Goal: among 10 crystals of space group P-43m, find one with a minimum direct gap of 4.616 eV, within 0.200 eV. Minimum direct gap is calculated one candidate at a time with HSE06 in VASP. These calculations start from structures relaxed with LDA.

Available beforehand: mean atomic mass for every candidate.

| candidate | mean atomic mass (u) |
|---|---|
| GaIn3Sb4 | 112.65 |
| ScAl3N4 | 22.74 |
| Ga4PN3 | 43.99 |
| GaIn3As4 | 89.23 |
| Sn3As4 | 93.69 |
| GaAl3N4 | 25.84 |
| GaIn3P4 | 67.26 |
| Al3BN4 | 18.47 |
| Si3As4 | 54.85 |
| AlB3P4 | 22.91 |

Earlier results on crystals of space group P-43m show a trend: where mean atomic mass is higher, minimum direct gap is mostly smaller. Candidates are chosen with this in mind.

First candidate: GaIn3As4. Minimum direct gap: 0.800 eV. Result too low. Next candidate Al3BN4, mean atomic mass 18.47 u, lower than before. Result 4.665 eV. This crystal is the one the search was looking for.